We want to find the biaxial strain in the (001) plane at which the maximum zone-centre phonon frequency without LO shift of TiPt3 (Cu3Au type) reaches 177.51 cm⁻¹, within 1.00 cm⁻¹. We answer this with calculations using MACE-MPA-0 in MACE. The runs are limited to -2.4, -1.2, 0, +1.2 and +2.4 %.

We start at -2.4 %. The result is 202.76 cm⁻¹. The search started at one end of the range, and the result was too high. That leaves only the settings on one side. I chose 0 % for the next run. The result was 182.08 cm⁻¹. The last change was in the right direction. It was not enough, so we go on to +1.2 %. This gives 179.96 cm⁻¹. Fitting a straight line to the last two runs, we expect the target at about +2.6 %. We run at +2.4 %, as close as we can get. The result is 177.44 cm⁻¹. So the target of 177.51 cm⁻¹ is met within the tolerance. It took four runs.

Every run from the steps above appears in the table below, with the first run at the top.

```
strain (%)  max. phonon at Γ, no LO shift (cm⁻¹)
-2.4                                      202.76
0                                         182.08
1.2                                       179.96
2.4                                       177.44
```